**Finding a target band gap among films that contain arsenic**

Among 13 films that contain arsenic, one with a band gap of 1.102 eV, within 0.100 eV, is sought. Calculations use LDA in CP2K 2026.2, for one candidate at a time.

The table below gives the mean nearest-neighbour distance of every candidate. These values come from earlier calculations.

| candidate | crystal structure | film | mean nearest-neighbour distance (Å) |
|---|---|---|---|
| LaAs2(001) | P2_1/c | 10.2 Å | 2.6568 |
| RbAsC2N2(100) | – | 9 Å, As at the surface | 1.5692 |
| Ga2BSb2As(100) | Imm2 | 5.9 Å | 2.2613 |
| ScAsO4(110) | I4_1/amd | 4.8 Å | 1.7628 |
| AlSb2As3(001) | – | 8 Å, Sb at the surface | 2.5711 |
| Al2GaAs2P(010) | Imm2 | 5.9 Å | 2.3813 |
| AlGa2As3(010) | Imm2 | 6.0 Å | 2.4265 |
| GaTlAsP(11-20) | R3m | 6.2 Å | 2.4096 |
| Zn7Al7As2P5S7(11-20) | – | 13 Å, As at the surface | 2.2990 |
| Si15As2N18(0001) | – | 7 Å, As at the surface | 1.7842 |
| ZnCoAsBr(11-20) | R3m | 3.5 Å | 2.3252 |
| Ni3Bi2As4(111) | – | 10 Å, Bi at the surface | 2.4780 |
| Ni3As4P2(111) | – | 10 Å, P at the surface | 2.4396 |

In earlier results for films that contain arsenic, the mean nearest-neighbour distance and the band gap mostly move in opposite directions. A larger mean nearest-neighbour distance thus points to a smaller band gap. This guides the choice.

First comes Ni3Bi2As4(111). Its result is 0.000 eV. This lies below the target. We therefore try Ga2BSb2As(100), whose mean nearest-neighbour distance is smaller, at 2.2613 Å. Its result is 0.000 eV. This is too low. So a crystal with a smaller mean nearest-neighbour distance is next: Si15As2N18(0001), with a mean nearest-neighbour distance of 1.7842 Å. It gives 1.134 eV. This crystal meets the target of 1.102 eV. No more candidates need testing.